Our aim was to find a candidate among 10 crystals that contain tantalum with a mean nearest-neighbour distance within 0.02 Å of 2.15 Å. The calculations were done one crystal at a time in CP2K with rev-vdW-DF2.

To guide the search, the table shows the known mean atomic mass of each candidate.

| candidate | structure | mean atomic mass (u) |
|---|---|---|
| TaCr2WP4 | Amm2 | 74.1 |
| Ta2O5 | Pmmn | 63.1 |
| Hf2TaW2C5 | C2/m | 96.6 |
| Ta2V2WC5 | R-3m | 70.8 |
| Ta2Nb4C3 | P-3m1 | 85.5 |
| Ta4Si3Ge | Pmmm | 110.1 |
| TaC | P-62m | 96.5 |
| Ta2C | CdI2 type | 124.6 |
| TaC | rock salt | 96.5 |
| Ta3WTe7S | Pm | 137.7 |

Previous results for crystals that contain tantalum suggest that the mean atomic mass and the mean nearest-neighbour distance tend to rise together: a higher mean atomic mass mostly means a larger mean nearest-neighbour distance. We let this guide our choice.

First we calculated Hf2TaW2C5: 2.19 Å. This is higher than we want, so we went to TaC (P-62m), whose mean atomic mass of 96.5 u is lower. We get 2.16 Å. This matches 2.15 Å within the tolerance, so the search is over.